The task is to find the thickness of a hydrogen-capped film with (10-10) faces that brings the band gap of SiC (wurtzite) to 2.62 eV, within 0.02 eV, using PBE in CP2K 2026.2. One thing to keep in mind is that the structures were relaxed beforehand with a different method, PBEsol. The runs available to us cover 8, 10.7, 13.3 and 16 Å, and nothing in between.

At 8 Å, the first calculation comes out at 3.08 eV.

Look at where we started: an end of the range, and the value was already too high. Only one direction is left, so we go to 10.7 Å, which gives 2.84 eV.

Since the step was in the right direction but too small, 13.3 Å is next, and it gives 2.70 eV.

We moved toward the target but fell short. Continuing in the same direction to 16 Å gives 2.61 eV.

That is within the tolerance, so we stop.

To keep track, the table below lists every run in the order we made them.

| thickness (Å) | band gap (eV) |
|---|---|
| 8 | 3.08 |
| 10.7 | 2.84 |
| 13.3 | 2.70 |
| 16 | 2.61 |